### Finding the share of Sb replaced by Bi at which Sb2S2O (single layer) reaches a chosen mean nearest-neighbour distance

For Sb2S2O (single layer), the question is what share of Sb replaced by Bi gives a mean nearest-neighbour distance of 2.286 Å, within 0.005 Å. Runs at different settings were calculated in Quantum ESPRESSO with PBEsol. It should be kept in mind that runs are possible only at 0, 25, 50, 75 and 100 %.

The first run, at 50 %, gives 2.340 Å. This is too high, and one run alone does not show which way to go, so a second run is made at 0 %. It gives 2.288 Å. This is within the tolerance of the target, so the search ends here.